Finding the right biaxial strain in the (001) plane for a chosen maximum zone-centre phonon frequency without LO shift in FeP2 (Pnnm)

Calculations with PBEsol, run in VASP, are used here to find the biaxial strain in the (001) plane that brings the maximum zone-centre phonon frequency without LO shift of FeP2 (Pnnm) to 471.7 cm⁻¹ within 3.0 cm⁻¹. Not every setting is open to calculation. Runs can be carried out at 0, +1.5, +3 and +4.5 % only.

The search opens at 0 %, with a result of 493.3 cm⁻¹. With the first run at a limit of the range and its value too high, the remaining candidates all lie on one side. Trying +1.5 % next gives 471.8 cm⁻¹. This lands close enough to the target of 471.7 cm⁻¹, and the search stops there.